### Finding a target Fermi velocity among crystals of space group P4mm

Candidates are 8 crystals of space group P4mm. Want Fermi velocity at 2.25 ×10⁵ m/s, within 0.08 ×10⁵ m/s. LDA in VASP 6.6.1, one at a time. Each candidate already has a calculated volume per atom. The values are below.

```
candidate  volume per atom (Å³)
TiFeCoRe                  12.24
TiFeNiRe                  12.30
TiFeIrRe                  13.26
TiFeRhRe                  13.13
TiNbPtRu                  15.04
TiCu2Mo                   13.29
NbAlPtRu                  14.52
Al2CuAg                   14.47
```

For crystals of space group P4mm, a larger volume per atom mostly goes with a higher Fermi velocity. That is from earlier results. We use it to pick the next candidate.

1. Run 1 is TiFeNiRe. Its Fermi velocity comes out at 2.01 ×10⁵ m/s.
2. This is below the target, so a crystal with a larger volume per atom is next: TiFeRhRe, with 13.13 Å³. It gives 2.27 ×10⁵ m/s.

This is the one. We stop here.